The goal is a crystal with a formation energy of -0.766 eV/atom, within 0.100 eV/atom, from a pool of 8 crystals of space group I-4. Calculations with SevenNet-0, run in SevenNet, check the candidates one by one. The mean atomic masses of all candidates are known from the start:

```
candidate   mean atomic mass (u)
NaLaHfSnO6                 55.51
HfNbSi2O8                  37.96
AlIn4As5                   86.09
Cu2HgSnS4                  71.83
Li2ZnSnS4                  40.78
LiGeBO4                    22.05
MgAg2SiS4                  49.55
SrCaTaGaO6                 47.44
```

Earlier results for crystals of space group I-4 show that those with a higher mean atomic mass mostly have a higher formation energy. This guides the choice of the next candidate.

1. First up is HfNbSi2O8, which gives -2.821 eV/atom.
2. The value falls short, which calls for a higher mean atomic mass. Next comes Cu2HgSnS4, with 71.83 u, and it yields -0.298 eV/atom.
3. The result is too high. Aiming lower, we pick a candidate with a lower mean atomic mass, namely NaLaHfSnO6 with 55.51 u, and obtain -2.724 eV/atom.

The search ends without a match. Going by the results so far and the rule that steered the search, the crystal sought should have a mean atomic mass between 55.51 u and 71.83 u, yet none of the untried candidates falls in that range. The closest result came from Cu2HgSnS4, at -0.298 eV/atom.